The aim is to find the pressure that brings the lattice parameter a of YTaO4 (P-4m2) to 3.5519 Å, to within 0.0040 Å. Calculations use PBE in GPAW. Any run has to use one of 0, 4, 8, 12 and 16 GPa.

Starting at 0 GPa, the calculation yields 3.5893 Å.

It is known that pressure usually shortens the lattice parameters. As the current value is too high, the search moves to 4 GPa and obtains 3.5695 Å.

Next, a linear estimate: about 7.6 GPa. The nearest available setting is 8 GPa, and it gives 3.5513 Å.

This lies within the tolerance of the target, so the search ends after three runs.